To identify which of 8 crystals of space group P-31m reaches an elastic constant C33 of 34 GPa within 1 GPa, the elastic constant C33 is calculated candidate by candidate with rVV10 as implemented in the unnamed plane-wave code.

For each candidate, the formation energy obtained in earlier calculations is given in the table below.

| candidate | formation energy (eV/atom) |
|---|---|
| ScSiSe3 | -1.0188 |
| ScSiS3 | -1.3460 |
| GaGeTe3 | -0.0917 |
| AlSnTe3 | -0.1892 |
| AlGeTe3 | -0.2065 |
| HfTi2Se6 | -1.1351 |
| InGeTe3 | -0.1602 |
| GeBiTe3 | -0.1439 |

The choice of candidates was guided by earlier results for crystals of space group P-31m, according to which those with a higher formation energy mostly show a lower elastic constant C33.

The first crystal examined is InGeTe3, and its elastic constant C33 is 31 GPa.

The value is too low, and AlGeTe3, having a lower formation energy of -0.2065 eV/atom, is therefore examined. It gives 32 GPa.

This result is too low, so a crystal with a lower formation energy is taken next: HfTi2Se6, with a formation energy of -1.1351 eV/atom. It gives 43 GPa.

This result is too high, so a crystal with a higher formation energy is taken next: ScSiSe3, with a formation energy of -1.0188 eV/atom. It gives 37 GPa.

No further crystal was identified. From the results obtained so far and the rule used to guide the search, the desired crystal is expected to have a formation energy between -1.0188 eV/atom and -0.2065 eV/atom, yet none of the remaining candidates falls in this interval. The closest value was found for AlGeTe3, at 32 GPa.